Question: at which share of Sb replaced by As does the estimated Vickers hardness of Al4BSb5 (Imm2) reach 3.5 GPa, within 0.1 GPa? Calculations with SevenNet-0 in SevenNet 0.13.0 answer it. Runs are available only at 40, 60, 80 and 100 %.

The first run is at 100 %. It gives 5.0 GPa. The first run sat at an extreme setting and came out too high. That leaves settings on one side only. 80 % is next. It gives 4.6 GPa. The last two runs, joined by a straight line, point to about 25 %. The closest available setting is 40 %, which gives 3.5 GPa. This meets the target of 3.5 GPa. No further runs.